Calculations with TPSS in VASP 6.6.1, one candidate at a time, look for a minimum direct gap of 0.94 eV within 0.05 eV among 11 crystals of three elements. Crystal structures relaxed with r2SCAN+D3(BJ) before these calculations. Already known mean atomic mass per candidate:

| candidate | structure | mean atomic mass (u) |
|---|---|---|
| Sn3Se4S2 | P3m1 | 82 |
| In4Se3S | Cm | 91 |
| Sn2SeS3 | C2/m | 69 |
| PtSnS4 | P3m1 | 74 |
| Zr4Se7S | Pm | 79 |
| Sn4Se7S | Pm | 88 |
| GaB3N4 | C2/m | 20 |
| PHF2 | P2_12_12_1 | 17 |
| MoSeS | R3m | 69 |
| MgSn5O6 | Pm | 59 |
| WMo3S8 | Imm2 | 61 |

For crystals of three elements, earlier results link a higher mean atomic mass mostly to a smaller minimum direct gap. The choice of candidates follows this. In4Se3S first. Its minimum direct gap comes out as 0.67 eV. Below the target, so a lower mean atomic mass is tried next. Sn3Se4S2, at 82 u, gives 1.09 eV. Linear estimate for mean atomic mass: about 85 u. Next Sn4Se7S, the nearest remaining at 88 u: 0.83 eV. Search ended without a match after three runs. The results so far and the search rule place the wanted mean atomic mass between 82 u and 88 u, but no untried candidate falls in that range. Closest result: Sn4Se7S, with 0.83 eV.